Target: a density of 4.83 g/cm³ for AlSb (zinc blende), within 0.08 g/cm³. Setting: share of Al replaced by In. Method: LDA in GPAW. Calculations are available only at 0, 25, 50, 75 and 100 %.

At 50 %, the result is 5.23 g/cm³. The value lies above the target. A second run, at 75 %, gives 5.60 g/cm³ and shows the direction. The last two runs suggest, by a straight line, about 23 %. The closest setting we can use is 25 %. It yields 4.81 g/cm³. This value is close enough to 4.83 g/cm³. The search is complete after three runs.